The aim is to find, among 13 crystals of four elements, a crystal with an effective hole mass of 0.34 mₑ within 0.06 mₑ. Candidates are calculated one after another with PBE+D3(BJ) in GPAW 26.7.0. Below, the minimum direct gap of each candidate is given as found in earlier calculations.

| candidate | structure | minimum direct gap (eV) |
|---|---|---|
| MgCdSeS | P3m1 | 1.29 |
| BaZrI2O2 | P4mm | 1.82 |
| NaNbSb2O6 | P4mm | 1.30 |
| Sb4Se3SI4 | Pm | 1.39 |
| Zr2Hf2Se3S5 | Cm | 0.45 |
| CdBiClO2 | P2_1/m | 3.06 |
| AsPBr4N2 | Cm | 2.18 |
| In8Te2Se3S3 | Pm | 0.45 |
| WMoTe2S2 | Cm | 1.21 |
| Zr2Hf2SnS10 | P-3m1 | 1.45 |
| K2CaH2Cl2 | P4/mmm | 3.52 |
| Sb2AsPS6 | Cm | 1.46 |
| Ga2In2TeS3 | Cm | 0.71 |

Among crystals of four elements, a larger minimum direct gap mostly goes with a larger effective hole mass, according to earlier results. The search uses this to choose the next candidate. Calculating CdBiClO2 first gives an effective hole mass of 2.24 mₑ. The result lies above the target. The next candidate therefore has a smaller minimum direct gap: Zr2Hf2Se3S5, at 0.45 eV, which gives 0.33 mₑ. This crystal is the one that was looked for, and the search ends here.